The task is to find the thickness of a hydrogen-capped film with (110) faces at which SnC (zinc blende) has a minimum direct gap of 2.5 eV. A deviation of 0.1 eV is allowed. Each run is a calculation with PBEsol, done in GPAW. Only the following settings can be computed: 3.6, 5.3, 7.1 and 8.9 Å.

The first setting is 3.6 Å. The value there is 3.3 eV. The first run used a setting at one end of the range, and its value is too high. Only settings on one side remain. The next run uses 5.3 Å. It gives 2.5 eV. This value is close enough to the target of 2.5 eV. The search stops here.